For Ru (fcc), the biaxial strain in the (111) plane is varied until the volume per atom equals 14.51 Å³ within 0.02 Å³. All runs use EAM in LAMMPS 22 Jul 2025. Runs can be performed at the following settings only: -1, -0.5, 0, +0.5 and +1 %.

A first run at +0.5 % gives 14.41 Å³.

So far the result is too low. It is known that stretching a crystal usually gives it more volume. The next setting was therefore +1 %, which gave 14.50 Å³. The target of 14.51 Å³ is met within the tolerance. The search is complete after two runs.